At what biaxial strain in the (001) plane does In4P3N (P-43m) have an in-plane stress of −1.593 GPa, to within 0.100 GPa? I find out with calculations in MACE 0.3.16, using MACE-MPA-0. Calculations can be done at -1.6, -0.8, +0.8 and +1.6 % and at no other settings.

At +0.8 % the result is 0.735 GPa. I next try −1.6 %, because the current value is too high and more stretching needs more tensile stress. The run gives −1.549 GPa. This meets the target of −1.593 GPa within the tolerance, so no further run is needed.